At which share of Si replaced by Sn would the mean nearest-neighbour distance of Si (diamond) come to 2.90 Å, within 0.03 Å? We answered this with PET-OMat-S runs in UPET. Only the settings 0, 37.5, 62.5, 87.5 and 100 % were accessible to the calculations.

At 37.5 %, the first result was 2.49 Å. As the value was too low and the direction unclear, we made a second run at 87.5 %. The result was 2.75 Å. Moving further in the same direction, we ran at 100 % and obtained 2.88 Å. This met the target of 2.90 Å within the tolerance after three runs in total.